To locate the biaxial strain in the (0001) plane that brings the band gap of WMoS4 (P-6m2) to 1.279 eV (tolerance 0.030 eV), we carried out a series of B3PW91 calculations with PySCF. These calculations were performed on structures relaxed earlier with PBE+D3(BJ). Calculations are available only at the following settings: -3, -1.5, 0, +1.5 and +3 %.

We began at -3 %, which yields 1.898 eV. Since the initial calculation was performed at the extreme setting and already exceeded the target, the search could continue in one direction only. The setting 0 % was examined next and yielded 1.806 eV. Since the last step was in the correct direction but insufficient, we continued to +3 %, which gives 1.290 eV. With the target of 1.279 eV reproduced within the tolerance, the search is complete.